Looking for the biaxial strain in the (100) plane that gives Ga2Fe6C (P4/mmm) a density of 8.56 g/cm³ (within 0.02 g/cm³). Using PBEsol in GPAW 26.7.0. Settings are limited to -3.6, -2.4, -1.2 and 0 %. Other values cannot be run.

At 0 % the value is 8.17 g/cm³. The result is too low. From physics, stretching a crystal usually lowers its density. So the search goes to -2.4 %. It gives 8.42 g/cm³.

By a straight line through the last two points, the target lies at about -3.7 %. The run at -3.6 %, the closest setting available, gives 8.55 g/cm³. That is within the tolerance. We stop here.